## The density of crystals of space group I4/mmm that contain nitrogen: looking for a target value

Out of 11 crystals of space group I4/mmm that contain nitrogen, I looked for one with a density of 9.2 g/cm³, within 0.3 g/cm³. Each candidate was calculated in turn using PET-OMat-S in UPET.

The table below gives the mean atomic mass of every candidate, which was known beforehand.

```
candidate  mean atomic mass (u)
ZrTi2N3                    38.2
Hf4N3                     108.0
Ti3Nb2N5                   39.9
Nb4N3                      59.1
HfNb2N3                    67.7
Nb3V2N5                    45.1
Zr2Nb2N3                   58.6
ZrNb2N3                    53.2
HfTi2CN2                   52.4
TiNb2N3                    45.9
Hf5C2N3                    95.8
```

Among crystals of space group I4/mmm that contain nitrogen, previous results show that the density is mostly higher where the mean atomic mass is higher, so the choice was guided by the mean atomic mass. The calculation for Nb3V2N5, the first candidate, gives 7.3 g/cm³. Since the result is too low, I moved to Nb4N3, whose mean atomic mass is higher at 59.1 u, and this gives 8.0 g/cm³. The result falls short of the target, so HfNb2N3 was chosen for its higher mean atomic mass (67.7 u). It gives 9.9 g/cm³. The closest result obtained was 9.9 g/cm³, for HfNb2N3. According to the trend in the results and the guiding rule, a mean atomic mass between 59.1 u and 67.7 u would be needed, but no candidate left to try had a value in that range, and so the search was brought to an end at this point.